### Choosing the strain along [0001] under uniaxial stress that gives Zn2SiGeSe6 (R3) a wanted transverse strain

At which strain along [0001] under uniaxial stress does the transverse strain of Zn2SiGeSe6 (R3) come to 0.072 %, within 0.010 %? This is answered with calculations in the unnamed plane-wave code, using rVV10. Runs can be carried out at -1.5, -0.75, +0.75 and +1.5 % and at no other settings.

At -1.5 %, the first run gives 0.161 %. The current value is too high. From physics, a crystal that is stretched in one direction usually shrinks across it. The search therefore moves to +0.75 %. This run gives -0.066 %. A straight line through the last two runs reaches the target at about -0.62 %. The nearest available setting is -0.75 %. It gives 0.076 %. The result lies within the tolerance. The search took three runs in total.